We search 12 crystals that contain germanium for a Debye temperature of 367.35 K, within 20.00 K. Candidates are calculated one by one with PET-OMAD-S in UPET. The volume per atom of every candidate is known from earlier calculations. The table lists them.

| candidate | structure | volume per atom (Å³) |
|---|---|---|
| CaAgGe | P-62m | 20.7 |
| Hf3Ge3N8 | R-3m | 11.6 |
| SrAgGe3 | I4mm | 21.4 |
| Pt6Si2Ge | Cmcm | 15.6 |
| Si3GeC2 | Imm2 | 13.1 |
| Si3GeO8 | Pmmm | 8.2 |
| LiLaGeP2 | Pmmm | 18.7 |
| Ge5C3 | P-43m | 14.3 |
| Si7Ge8Sn | P-4m2 | 22.0 |
| Pd3PtSiGe3 | Imm2 | 15.1 |
| Li2WGeO6 | R-3 | 9.5 |
| PdMoGe | P-62m | 14.8 |

Among crystals that contain germanium, those with a larger volume per atom mostly have a lower Debye temperature, according to earlier results. The search follows this.

The first calculation, for Si3GeC2, gives a Debye temperature of 738.09 K. We need to come down, so we choose LiLaGeP2, whose volume per atom is larger, at 18.7 Å³. This gives 245.10 K. This lies below the target. We move to a smaller volume per atom and pick Pt6Si2Ge (15.6 Å³). It gives 260.13 K. The value is too low. Next comes Ge5C3, whose volume per atom is smaller, at 14.3 Å³. It gives 526.99 K. A straight line through the last two results puts the target at a volume per atom of about 15.1 Å³. The closest remaining candidate is Pd3PtSiGe3, at 15.1 Å³. It gives 257.80 K. That is too low. So we take a crystal with a smaller volume per atom: PdMoGe, at 14.8 Å³. It gives 370.34 K. The target was 367.35 K, and this crystal meets it. We stop after six runs.